# A screen of crystals that contain selenium for a target minimum direct gap

Among 8 crystals that contain selenium, one with a minimum direct gap of 0.27 eV is sought. The tolerance is 0.03 eV. Calculations run one by one with PySCF 2.15.1 and PBEsol+D3. Relaxation of the structures was done separately, with PBE+D3(BJ).

The mean atomic mass of each candidate is already known. The table lists it.

```
candidate         mean atomic mass (u)
As2Se3 (C2/m)                       77
BiSb3Te3Se3 (Cm)                   119
In4Se3S (P3m1)                      91
InSe (R3m)                          97
Bi3Te2Se (P3m1)                    160
Al4Se3S (P3m1)                      47
As2Se3 (P2_1/c)                     77
Ga4Se3S (P3m1)                      68
```

For crystals that contain selenium, the mean atomic mass and the minimum direct gap tend to move in opposite directions. A higher mean atomic mass usually means a smaller minimum direct gap. The search uses this pattern.

The calculation for Al4Se3S comes first. Its minimum direct gap is 2.03 eV. The value is too high. The search moves to a higher mean atomic mass. For BiSb3Te3Se3, with 119 u, the result is 0.18 eV. The value is too low. The search moves to a lower mean atomic mass. For InSe, with 97 u, the result is 0.19 eV. A result that is too low calls for a lower mean atomic mass. The candidate In4Se3S has 91 u. It yields 0.28 eV. With this result the search is complete after four runs. This crystal is the answer.